We look for a crystal among 15 crystals that contain strontium with a Debye temperature of 287.3 K. A deviation of up to 9.0 K is accepted. Each candidate is calculated separately with LAMMPS at the rigid-ion Morse level. We already have volumes per atom for all candidates from earlier calculations. They are listed below.

```
candidate	structure	volume per atom (Å³)
BaSrTiSnO6	F-43m	13.079
Sr3Al2O6	I4/mmm	13.050
BaSrTi2O6	P4/mmm	12.449
Sr2ZrTiO6	P4/mcc	13.149
SrSc2ZrO6	Pmc2_1	12.244
SrCaGe2O6	P4/mmm	10.869
BaSrZrSnO6	P4/mmm	14.188
BaSr2Ti3O9	P-3m1	12.328
Sr2ZrSnO6	Amm2	13.954
SrCaO2	R-3m	15.201
BaSrO2	P-3m1	18.937
SrCaO2	P4/nmm	15.317
Sr2SiGeO6	P4/mmm	10.831
BaSrZrGeO6	F-43m	12.953
SrCaZr2O6	Cmmm	13.739
```

We pick candidates using earlier results for crystals that contain strontium. In that group, a larger volume per atom mostly means a lower Debye temperature.

For BaSrTi2O6, the first candidate, we get 577.1 K. Since the value is too high, we look for a larger volume per atom. BaSrO2 has 18.937 Å³. It gives 292.0 K. This is the crystal the search was after. It took two runs to find it.